# Crystals with the Heusler structure that contain iron: looking for a chosen volume per atom

The aim is to find, among 8 crystals with the Heusler structure that contain iron, one whose volume per atom is 13.01 Å³ to within 0.09 Å³. Each candidate is calculated in turn with PET-OMat-S, using UPET.

For every candidate, the mean atomic mass is known in advance. Here they are:

| candidate | mean atomic mass (u) |
|---|---|
| Fe2CoRh | 68.38 |
| FeCo2Ge | 61.59 |
| FeCo2Si | 50.45 |
| FeCo2Sn | 73.11 |
| FeRu2Pb | 116.30 |
| AlFeCo2 | 50.17 |
| NbAlFe2 | 57.89 |
| TiFe2Sn | 69.57 |

In earlier results for crystals with the Heusler structure that contain iron, the ones whose mean atomic mass is higher mostly have a volume per atom that is larger, so the mean atomic mass is a useful guide here.

The search begins with FeCo2Si. Its volume per atom is 11.08 Å³. Below the target. FeCo2Sn has a higher mean atomic mass, 73.11 u, and gives 13.42 Å³. A straight line through the last two results puts the target at a mean atomic mass of about 69.14 u. Of the candidates left, TiFe2Sn comes nearest (69.57 u), and it gives 13.80 Å³. This time the rule of thumb did not hold: TiFe2Sn took us further from the target. So the mean atomic mass is not all that matters here. The search goes on. Being too high, this points towards a lower mean atomic mass. The candidate NbAlFe2, with a mean atomic mass of 57.89 u, gives 12.96 Å³. That matches the target of 13.01 Å³, and the search ends after four runs.